To find the pressure at which Sr2NbBiO6 (I4/m) has a minimum direct gap of 1.97 eV (within 0.01 eV), I ran PBEsol calculations in GPAW 26.7.0. The set of possible settings is fixed: 0, 2.5, 5 and 7.5 GPa.

I started at 0 GPa, which gives 2.06 eV.

The first result, taken at the outermost setting, exceeded the target. The search can only move one way from there, so 2.5 GPa followed, giving 2.01 eV.

A straight line through the last two runs reaches the target at about 4.5 GPa. The nearest available setting is 5 GPa, which gives 1.96 eV.

With this result inside the tolerance, the search is complete after three runs.